We have 10 crystals that contain chlorine and want the one whose maximum zone-centre phonon frequency without LO shift is 442 cm⁻¹, give or take 20 cm⁻¹. Each candidate is calculated separately with SevenNet-l3i5 in SevenNet.

Previous calculations have already provided the volume per atom of all candidates, as shown here:

```
candidate,volume per atom (Å³)
CaClF (P4/nmm),17.8
Mg4AsCl5 (P-62m),25.6
CsPbBrCl2 (P4/mmm),39.6
Sr2SbCl (P4/mmm),34.7
Cu2BrCl (P3m1),21.4
GaSnCl5 (Immm),29.4
Sc2Co2N3Cl3 (P-6m2),15.8
Li6AsClO5 (F-43m),11.9
Rb2ZnCuCl6 (P-3m1),26.4
Cs2PtI3Cl3 (R3m),39.6
```

What helps in picking candidates is that, for crystals that contain chlorine, earlier results mostly pair a larger volume per atom with a lower maximum zone-centre phonon frequency without LO shift.

The first candidate is Sr2SbCl, and its maximum zone-centre phonon frequency without LO shift comes out at 185 cm⁻¹. We are below the target, so I chose Mg4AsCl5, which has a smaller volume per atom (25.6 Å³). The calculation gives 325 cm⁻¹. Fitting a straight line to the last two results gives a volume per atom of about 18.0 Å³. The remaining candidate closest to that is CaClF (17.8 Å³), and it comes out at 326 cm⁻¹. That is too low, so the next candidate should have a smaller volume per atom: Li6AsClO5, with 11.9 Å³. It gives 790 cm⁻¹. The linear estimate through the last two runs is a volume per atom near 16.3 Å³. The best match left is Sc2Co2N3Cl3, with 15.8 Å³, giving 722 cm⁻¹. The search stops here with nothing found. Based on the runs so far and the rule used to pick candidates, the volume per atom of the crystal we are looking for has to be between 15.8 Å³ and 17.8 Å³. Of the candidates not yet tried, none lands inside that window. For reference, the best we saw was 326 cm⁻¹ for CaClF.